Using VASP with OFR2, we calculate the mean nearest-neighbour distance of 14 crystals that contain nitrogen one by one until one comes to 1.675 Å, within 0.020 Å.

The known mean atomic mass of all candidates is listed in the following table.

| candidate | structure | mean atomic mass (u) |
|---|---|---|
| B2PN | Pmn2_1 | 16.7 |
| Hf2TiNbN2 | Amm2 | 87.6 |
| GaN | wurtzite | 41.9 |
| Zn3BN3 | P4/mmm | 35.6 |
| Ga2PN | P4/mmm | 46.1 |
| MgVN2 | P6_3/mmc | 25.8 |
| ZrNbCN | R3m | 52.5 |
| ZrHfNb2N4 | P3m1 | 63.9 |
| Nb2CN | Imm2 | 53.0 |
| ZrHf2TiN2 | Amm2 | 87.3 |
| HfTi2TaN4 | Pmm2 | 63.9 |
| B2AsN | Pmn2_1 | 27.6 |
| Zr5C2N3 | P-6m2 | 52.2 |
| Ti5C2N3 | P-6m2 | 30.5 |

The choice is guided by earlier results for crystals that contain nitrogen: where the mean atomic mass is higher, the mean nearest-neighbour distance is mostly larger as well. We begin with Zn3BN3, which gives 1.751 Å. The result exceeds the target. We move to a lower mean atomic mass and take B2AsN (27.6 u), which yields 1.712 Å. The straight line through the last two results reaches the target at a mean atomic mass of about 20.0 u. Next is B2PN, whose mean atomic mass of 16.7 u is nearest, and the result is 1.687 Å. This is within the tolerance, so this crystal is the one sought.